### MgSiO3 (Cmcm): adjusting strain along [010] under uniaxial stress to obtain a required minimum optical phonon frequency

This brief records a search for the strain along [010] under uniaxial stress that brings the minimum optical phonon frequency of MgSiO3 (Cmcm) to 210 cm⁻¹, to within 2 cm⁻¹, using r2SCAN as implemented in the unnamed plane-wave code. Only the settings -1, 0, +1 and +2 % are accessible to the calculations.

At 0 %, the initial calculation yields 207 cm⁻¹. A second run is needed to find the direction, the first value being too low. It is made at +2 % and gives 189 cm⁻¹.

The value moved further from the target, so the other side is tried: at -1 %, the value is 215 cm⁻¹. No available setting meets the tolerance. The target of 210 cm⁻¹ lies between the results for -1 % and 0 %, which are neighbouring settings, yet neither result is close enough. The nearest is 0 %, with 207 cm⁻¹. Linear interpolation between the two results reaches the target at about -0.4 %.